Finding the biaxial strain in the (001) plane that gives ZnTe (zinc blende) the mean nearest-neighbour distance we want

For ZnTe (zinc blende), we look for the biaxial strain in the (001) plane that brings the mean nearest-neighbour distance to 2.640 Å, within 0.001 Å. Each run uses PBEsol in VASP 6.6.1. Here the calculations cover 0, +0.75, +1.5 and +2.25 % and no other settings.

We start at 0 % and get 2.628 Å. Right now we are too low. Here the physics helps: stretching a crystal usually moves its atoms apart. That points us to +1.5 %, which gives 2.639 Å. We are within the tolerance now, so we can stop. In total it takes two runs.